## Matching a desired band gap within a set of crystals of three elements

The question here is which of 10 crystals of three elements has a band gap of 2.28 eV, within 0.09 eV. The band gap is calculated with AM05 in VASP, one candidate at a time. All structures were first relaxed with PBEsol and then used as they were.

Below we list the mean atomic mass of all candidates, which is already known.

```json
[
  {"candidate": "SnSO4", "structure": "Pnma", "mean atomic mass (u)": 35.79},
  {"candidate": "Ru2SiGe", "structure": "P2_1", "mean atomic mass (u)": 75.71},
  {"candidate": "ScGaN2", "structure": "R-3m", "mean atomic mass (u)": 35.67},
  {"candidate": "SrSiSb", "structure": "R3", "mean atomic mass (u)": 79.16},
  {"candidate": "NbVO4", "structure": "I-4m2", "mean atomic mass (u)": 34.64},
  {"candidate": "Al3InN4", "structure": "I4/mmm", "mean atomic mass (u)": 31.47},
  {"candidate": "TiPtSi", "structure": "Pnma", "mean atomic mass (u)": 90.34},
  {"candidate": "AlCu6Bi", "structure": "P-6m2", "mean atomic mass (u)": 77.15},
  {"candidate": "V4CoRu", "structure": "P4/mmm", "mean atomic mass (u)": 60.63},
  {"candidate": "HfWO5", "structure": "I4mm", "mean atomic mass (u)": 63.19}
]
```

Earlier results help here. Among crystals of three elements, those whose mean atomic mass is higher mostly have a band gap that is smaller, and this guides the choice. The first candidate is V4CoRu, and its band gap comes out as 0.00 eV. This is too low, so we turn to a crystal with a lower mean atomic mass: Al3InN4, with 31.47 u. It gives 2.27 eV. The result agrees with 2.28 eV within the tolerance, so this is the crystal that was sought.